## Which of the crystals that contain tin has the density we are after

Here is the search for a density of 6.635 g/cm³, within 0.100 g/cm³, among 11 crystals that contain tin. Each candidate was calculated in turn with PBEsol in VASP. Here are the known values of the mean atomic mass for all the candidates.

| candidate | mean atomic mass (u) |
|---|---|
| BaAg2SnSe4 (I222) | 98.5 |
| In5Ag3Au2Sn2 (Cm) | 127.4 |
| Sn2SeS (Pmm2) | 87.1 |
| SnPb4Se3S2 (R-3m) | 124.9 |
| In2AgSn2Sb (P-6m2) | 116.1 |
| NiPdSn2 (P2_1/m) | 100.6 |
| MnFe2Sn (P4/mmm) | 71.3 |
| Nb4Co4Sn3Pb (P-43m) | 97.6 |
| ScHfSn (P4/nmm) | 114.1 |
| ZrNb2SnO8 (Pmm2) | 43.6 |
| Si6SnC5 (P31m) | 28.9 |

For crystals that contain tin, previous results suggest that the mean atomic mass and the density mostly rise together. Candidates with a higher mean atomic mass should therefore have a higher density, and I chose on that basis.

The first candidate was In5Ag3Au2Sn2, and its density came out as 9.751 g/cm³.

Since the result was too high, I moved to a crystal with a lower mean atomic mass, MnFe2Sn (71.3 u), and got 9.303 g/cm³.

Too high, so I picked Si6SnC5, whose mean atomic mass of 28.9 u is lower. Its result was 3.830 g/cm³.

A linear estimate from the last two results gives a mean atomic mass of about 50.6 u. The nearest candidate still left was ZrNb2SnO8 (43.6 u), which gave 6.627 g/cm³.

That puts it within the tolerance, so I stopped the search with this crystal.